# Searching crystals that contain chlorine for a chosen formation energy

Here the goal is a formation energy of −0.96 eV/atom, to within 0.06 eV/atom, and the candidates are 12 crystals that contain chlorine. Using PET-OMAD-S in UPET, we calculate them one at a time.

The mean nearest-neighbour distance of every candidate is known from previous calculations. Here they are:

<table>
<tr><th>candidate</th><th>structure</th><th>mean nearest-neighbour distance (Å)</th></tr>
<tr><td>KCl</td><td>CsCl type</td><td>3.24</td></tr>
<tr><td>Cs3LuBr3Cl3</td><td>R3m</td><td>2.88</td></tr>
<tr><td>Ca6SbPCl6</td><td>P4/mmm</td><td>2.82</td></tr>
<tr><td>Li6ICl5</td><td>Cmmm</td><td>2.51</td></tr>
<tr><td>Rb3Sb2Cl9</td><td>P321</td><td>2.76</td></tr>
<tr><td>CsKAgSbCl6</td><td>F-43m</td><td>2.85</td></tr>
<tr><td>ZnCdAsCl</td><td>R3m</td><td>2.50</td></tr>
<tr><td>Mg4AsNCl2</td><td>I-4m2</td><td>2.35</td></tr>
<tr><td>Cu2AuCl3</td><td>P3m1</td><td>2.25</td></tr>
<tr><td>Cs4GeSnCl12</td><td>R-3m</td><td>2.66</td></tr>
<tr><td>Sr2Zr2P3Cl3</td><td>Amm2</td><td>2.63</td></tr>
<tr><td>Sc3Si2Cl</td><td>P-3m1</td><td>2.66</td></tr>
</table>

Previous results give us a rule of thumb for crystals that contain chlorine. When their mean nearest-neighbour distance is larger, their formation energy is mostly lower, and this guides the choice.

The search begins with KCl, giving −1.93 eV/atom. That falls short of the target, which points to a smaller mean nearest-neighbour distance. The choice is Ca6SbPCl6, with a mean nearest-neighbour distance of 2.82 Å, and it comes out at −1.98 eV/atom. So Ca6SbPCl6 went the wrong way. The rule of thumb does not always hold, and the mean nearest-neighbour distance is only part of the picture. Since the value falls short, we look for a smaller mean nearest-neighbour distance and choose Mg4AsNCl2, with 2.35 Å. Its result is −1.00 eV/atom. That matches the target of −0.96 eV/atom, so this crystal is the one the search was after.